To find a crystal among 12 crystals that contain aluminium with an elastic constant C12 of 83.64 GPa (within 4.00 GPa), candidates were calculated one after another at the SevenNet-l3i5 level using SevenNet 0.13.0. From earlier calculations, the volume per atom is available for all candidates. These values are listed below.

```json
[
  {"candidate": "AlCuAu2", "structure": "I-4m2", "volume per atom (Å³)": 15.8},
  {"candidate": "AlW6Si", "structure": "Pm-3", "volume per atom (Å³)": 15.7},
  {"candidate": "ZrAl3", "structure": "Cu3Au type", "volume per atom (Å³)": 17.3},
  {"candidate": "Al2Ga3AsP4", "structure": "R3m", "volume per atom (Å³)": 21.3},
  {"candidate": "Mo2AlC", "structure": "P-6m2", "volume per atom (Å³)": 13.4},
  {"candidate": "AlNiRhIr", "structure": "R3m", "volume per atom (Å³)": 13.5},
  {"candidate": "AlInAu", "structure": "half-Heusler", "volume per atom (Å³)": 21.8},
  {"candidate": "Al5NiPt4", "structure": "P3m1", "volume per atom (Å³)": 16.9},
  {"candidate": "Ta2Al3Rh", "structure": "P6_3/mmc", "volume per atom (Å³)": 15.6},
  {"candidate": "Sr3NbAlO7", "structure": "I4mm", "volume per atom (Å³)": 13.7},
  {"candidate": "InAlN2", "structure": "P3m1", "volume per atom (Å³)": 13.3},
  {"candidate": "AlGa2InO6", "structure": "P-3m1", "volume per atom (Å³)": 11.0}
]
```

The choice among the candidates is guided by earlier results for crystals that contain aluminium, in which a larger volume per atom mostly came with a lower elastic constant C12.

We began with AlInAu, whose elastic constant C12 comes out as 75.26 GPa. The value lies below the target, and the next candidate, Al2Ga3AsP4, has a smaller volume per atom of 21.3 Å³. It yields 51.11 GPa. The result for Al2Ga3AsP4 runs counter to the rule of thumb and lies further from the target, so the volume per atom does not settle the matter by itself. Being too low, this led us to a candidate with a smaller volume per atom, namely Al5NiPt4 (16.9 Å³), for which the calculation gives 128.11 GPa. With the result above the target, we turned to ZrAl3, whose volume per atom of 17.3 Å³ is larger, and found 84.08 GPa. This crystal is therefore the one that was looked for, and the search ends after four runs.